# Screening crystals of space group P2_1 for a wanted bulk modulus

The question is which of 14 crystals of space group P2_1 reaches a bulk modulus of 85.49 GPa, to within 4.00 GPa. Each candidate is calculated in turn using PET-OMat-S in UPET. The volume per atom of each candidate is known from earlier calculations and is listed in the table below.

```
candidate  volume per atom (Å³)
NbMnSn2                    19.6
PdWGe2                     15.8
Al2GaPN2                   13.6
CoPdSiGe                   13.8
CoRuSi2                    12.1
Ni2TeCS2                   15.7
CoReGe2                    14.1
MgAlPt2                    15.5
GaRu2Bi                    17.1
Co2GeSeS2                  14.7
CrCoGe2                    13.2
CoNiSiGe                   12.0
NiRuGe2                    13.8
Pd2Sb2PCl                  21.1
```

For crystals of space group P2_1, earlier results show that a larger volume per atom mostly goes with a lower bulk modulus, and the choice of candidates followed this trend.

We start with Al2GaPN2, which gives a bulk modulus of 135.32 GPa. Too high, so a crystal with a larger volume per atom is tried: GaRu2Bi, at 17.1 Å³, which gives 137.03 GPa. Contrary to the rule of thumb, the result for GaRu2Bi is further from the target. This means the volume per atom is not all that counts, and another candidate is needed. Since the value is too high, the next candidate is Pd2Sb2PCl, with a larger volume per atom of 21.1 Å³. Its result is 74.94 GPa. From a straight line through the last two results, the target should lie at a volume per atom of about 20.4 Å³. NbMnSn2, at 19.6 Å³, is the nearest of those left and gives 84.67 GPa. This crystal is therefore the one the search was looking for.